## Al4GaN5 (C2/m): thickness of a film with (100) faces needed for a given mean nearest-neighbour distance

Target: mean nearest-neighbour distance of 1.7963 Å for Al4GaN5 (C2/m), within 0.0080 Å. Setting to vary: thickness of a film with (100) faces. Calculations with SevenNet-0 in SevenNet 0.13.0. Settings are limited to 4.2, 8.4, 12.6 and 16.8 Å. Other values cannot be run.

At 8.4 Å the value is 1.9118 Å. Value too high so far. Direction unknown, so tried 16.8 Å. Got 1.9649 Å. Last step made it worse. Reversed to 4.2 Å. Value: 1.7992 Å. Close enough to 1.7963 Å. Search done after three runs.